## Solution: choosing among crystals that contain copper by band gap

Problem: which of 8 crystals that contain copper has a band gap of 3.1 eV, to within 0.1 eV? We calculate the band gap with G0W0@LDA in ABINIT, one candidate at a time. Each crystal structure was first relaxed with PBE, and the calculations started from these geometries. As a guide we use the mean atomic mass, known for all candidates and listed below.

| candidate | structure | mean atomic mass (u) |
|---|---|---|
| CaCuF3 | P2/m | 32.1 |
| Cu2O | Pn-3m | 47.7 |
| CuI | wurtzite | 95.2 |
| ScCuS2 | P3m1 | 43.2 |
| CuAgO | Cmme | 62.5 |
| CuCl | wurtzite | 49.5 |
| LiCuCl2 | P3m1 | 35.3 |
| CuBr | wurtzite | 71.7 |

Among crystals that contain copper, a higher mean atomic mass has so far mostly gone with a smaller band gap. This guides the choice of the next candidate. Our first candidate, CaCuF3, gives 5.0 eV. The value exceeds the target, so CuAgO, with a higher mean atomic mass of 62.5 u, comes next and gives 0.9 eV. The linear estimate through the last two points is a mean atomic mass of about 46.2 u. We calculate Cu2O, whose mean atomic mass of 47.7 u is closest, and get 1.3 eV. With the value too low, the next choice is LiCuCl2, which has a lower mean atomic mass of 35.3 u and gives 3.1 eV. That makes it the crystal we set out to find.